At what biaxial strain in the (001) plane does the volume per atom of RuSb2 (Pnnm) reach 22.421 Å³, within 0.070 Å³? We answer this with vdW-DF-C09 calculations in SIESTA. We can carry out calculations at -2.4, -1.2, 0, +1.2 and +2.4 %, and at no other settings.

We started at 0 %, which gives 21.648 Å³. Because stretching a crystal usually gives it more volume, a result that is too low calls for a move towards +1.2 %. That run gives 22.030 Å³.

A straight line through the last two runs reaches the target at about +2.4 %. The nearest available setting is +2.4 %, which gives 22.436 Å³. Close enough to 22.421 Å³, so the search is complete.